Pt (fcc): share of Pt replaced by Cu required for a specified lattice parameter a

The task is to find the share of Pt replaced by Cu at which the lattice parameter a of Pt (fcc) reaches 3.84 Å, within 0.02 Å. Each run is a PET-OMAD-S calculation in UPET 0.3.1. Only the settings 0, 25, 75 and 100 % are supported for runs.

The search starts at 75 %, where the result is 3.67 Å. The result lies below the target. To find the direction, a second run at 0 % is needed, and it gives 3.91 Å. The last two runs define a straight line that meets the target at about 22 %. The nearest possible setting, 25 %, yields 3.84 Å. That lies within the tolerance, which ends the search.